### Band gap among crystals that contain germanium

The question: which of 13 crystals that contain germanium has a band gap of 3.9 eV, within 0.2 eV? The band gap is calculated with mBJ in VASP, for one candidate at a time. The structures were relaxed beforehand with LDA. We start from the mean atomic mass, which is known for all candidates:

```
candidate	mean atomic mass (u)
Si7Ge (R3m)	33.65
SiGeO4 (I4_1md)	27.45
ZnGeN2 (R3m)	41.51
Si2GeN4 (P1)	26.40
SiGeSn2O8 (C2/m)	38.84
Si3GeO8 (Immm)	23.74
SiGeSnO6 (P2)	35.05
SiGeSe2S2 (C2)	53.80
Ge2SiN4 (Pm)	32.77
ScTaGe2O6 (Fm-3m)	46.72
ZrTiGe2O6 (I4mm)	38.03
GeSn2N4 (P2_1/m)	52.30
Zn2GeSnO6 (R3)	41.81
```

Earlier work on crystals that contain germanium helps here. In those crystals, the band gap mostly falls as the mean atomic mass rises. So we pick candidates accordingly.

Start with SiGeSnO6. The calculated band gap is 5.6 eV. This is above the target. Next comes Zn2GeSnO6, whose mean atomic mass is higher: 41.81 u. It gives 3.8 eV. So this crystal is the one sought. We stop here.